A mean nearest-neighbour distance of 3.604 Å, within 0.020 Å, is sought among 10 crystals that contain caesium, calculating the candidates one by one with PBEsol in GPAW.

Already known for each candidate is the mean atomic mass, listed as follows.

| candidate | structure | mean atomic mass (u) |
|---|---|---|
| CsBaI3 | cubic perovskite | 130.2 |
| Cs2GaAgCl6 | P4/mmm | 65.6 |
| CsZn4AsP2 | P4/mmm | 66.4 |
| Cs4HfGeCl12 | R-3m | 67.1 |
| Cs2AgBiCl6 | Fm-3m | 79.5 |
| Cs6Cu2SO | P-3m1 | 97.3 |
| Cs2Cu2Br3Cl3 | Cm | 73.9 |
| Cs3CuGe4 | Pmmn | 94.1 |
| CsAg2Br2Cl | Ama2 | 90.7 |
| Cs2GaAgCl6 | Fm-3m | 65.6 |

Among crystals that contain caesium, a higher mean atomic mass has mostly come with a larger mean nearest-neighbour distance in earlier results, which guides the selection.

First, Cs2Cu2Br3Cl3 is calculated, giving 2.606 Å. This result is too low, so a crystal with a higher mean atomic mass is taken next: CsBaI3, with a mean atomic mass of 130.2 u. It gives 3.597 Å. The crystal sought is thus found, its value meeting the target of 3.604 Å within the tolerance.